# Looking for a target density among crystals of space group P4mm that contain selenium

The question here is which of 17 crystals of space group P4mm that contain selenium has a density of 6.21 g/cm³, within 0.20 g/cm³. We calculate the density for one candidate at a time with PBE in VASP.

Here are the candidates with their known mean atomic mass:

```
candidate  mean atomic mass (u)
Mg7Se                      31.1
TaCuSe3                    96.3
In3Se                     105.9
Ga2SeS3                    52.4
BaPtPbSe3                 129.4
Zr3W4Se                   136.0
ScSn3Se                    96.0
AuSbSe3                   111.1
GaAsSe3                    76.3
Sc2GeSe                    60.4
Ga2SnSe3                   82.5
Mg3SeO                     33.6
Li3SeF                     23.8
Na3YbGeSe                  65.6
ZrSnSe3                    89.4
Be3TeSe2                   52.1
Ti3Te2Se                   79.6
```

In earlier results for crystals of space group P4mm that contain selenium, the crystals with a higher density were mostly the ones with a higher mean atomic mass, so we use the mean atomic mass to guide the search. Starting with Sc2GeSe, we get 4.75 g/cm³. The result is below the target, so we move to a higher mean atomic mass and try Ti3Te2Se, at 79.6 u. It gives 6.19 g/cm³. This crystal meets the target of 6.21 g/cm³ within the tolerance, and the search ends.